For AlGaSbAs (Pmm2), the maximum zone-centre phonon frequency without LO shift depends on biaxial strain in the (001) plane. The aim is a value of 345 cm⁻¹, within 1 cm⁻¹. The calculations are done with PBE in GPAW. The settings at which a calculation may be performed are restricted to -3, -2, -1 and 0 %.

The first run is at 0 %. It gives 334 cm⁻¹.

The first value was too low. It came from a setting at the end of the range. Every other setting lies on the same side. We try -2 % and get 345 cm⁻¹.

The target is met within the tolerance. That ends the search after two runs.